The density of states near the Fermi level of crystals that contain magnesium: looking for a match

Here, 8 crystals that contain magnesium are candidates for a density of states near the Fermi level of 0.15 states/eV per atom, with a tolerance of 0.02 states/eV per atom. Their densities of states near the Fermi level are calculated singly with LDA, run in CP2K, until one fits. The crystal structures used here had previously been relaxed with rev-vdW-DF2. The candidates are listed below together with their mean atomic mass, which is known beforehand.

| candidate | structure | mean atomic mass (u) |
|---|---|---|
| Mg2Zn2Te2SeS | P4mm | 68.2 |
| Mg2Hg2Te2SeS | P4mm | 102.0 |
| MgGe2SnTe5 | P3m1 | 102.9 |
| MgCdTe2 | P-6m2 | 98.0 |
| Mg2Mn2Te2SeS | P4mm | 65.6 |
| Mg2ZnCdO4 | P4mm | 36.3 |
| Mg2CdGeS4 | Cm | 45.2 |
| Mg2CdGeSe4 | Cm | 68.7 |

Among crystals that contain magnesium, previous calculations indicate that a higher mean atomic mass usually goes with a higher density of states near the Fermi level. This trend informs which candidate to examine next. The search starts with Mg2ZnCdO4, which gives 0.04 states/eV per atom. The result falls short of the target, and the search turns to a higher mean atomic mass. The choice is Mg2CdGeS4, at 45.2 u, which yields 0.03 states/eV per atom. Here the rule of thumb fails: Mg2CdGeS4 moves the result away from the target, showing that the mean atomic mass does not tell the whole story. The search carries on. Since the value is too low, the next candidate should have a higher mean atomic mass. Mg2Mn2Te2SeS, with 65.6 u, gives 0.17 states/eV per atom. This crystal is therefore the one sought, and the search ends here.